The task is to find the biaxial strain in the (001) plane at which FeNiB2 (I-4m2) has a volume per atom of 7.821 Å³, within 0.010 Å³. Each trial is a PBE calculation in the unnamed plane-wave code. We are restricted to the settings -3.6, -2.4, -1.2 and 0 %, since runs are possible at these and at no others.

We begin at 0 % and obtain 8.024 Å³. As the current value is too high and stretching a crystal usually gives it more volume, the search moves to −2.4 %. This gives 7.821 Å³. This lies within the tolerance, so we are finished after two runs.